## Finding a suitable formation energy among crystals of space group P4/mmm

The task is to find, among 8 crystals of space group P4/mmm, a crystal whose formation energy is -0.440 eV/atom, to within 0.030 eV/atom. Each candidate is calculated in turn with RPA@r2SCAN in VASP. The crystal structures were relaxed beforehand with r2SCAN, a different method from the one used for these values. The table below gives the known mean atomic mass of each candidate.

| candidate | mean atomic mass (u) |
|---|---|
| IrW | 188 |
| HfInN2 | 80 |
| RhW | 143 |
| SrCaO2 | 40 |
| Al4Ni3Ru | 48 |
| CdPbS2 | 96 |
| CoW | 121 |
| AlCu2W | 84 |

In earlier results for crystals of space group P4/mmm, the mean atomic mass and the formation energy have mostly risen together, so that a higher mean atomic mass usually means a higher formation energy. We follow this pattern when choosing the next candidate.

We begin with Al4Ni3Ru. Its formation energy comes out as -0.651 eV/atom.

That is too low, so the next candidate should have a higher mean atomic mass: HfInN2, at 80 u. It gives -0.634 eV/atom.

Below the target: a higher mean atomic mass is needed, and AlCu2W, at 84 u, gives 0.076 eV/atom.

After three runs, it is worth taking stock. The rule behind the search, together with the values computed so far, places the wanted mean atomic mass between 80 u and 84 u. None of the candidates left to try has a value in that interval, so the search stops at this point. Of the crystals computed, HfInN2 came closest, at -0.634 eV/atom.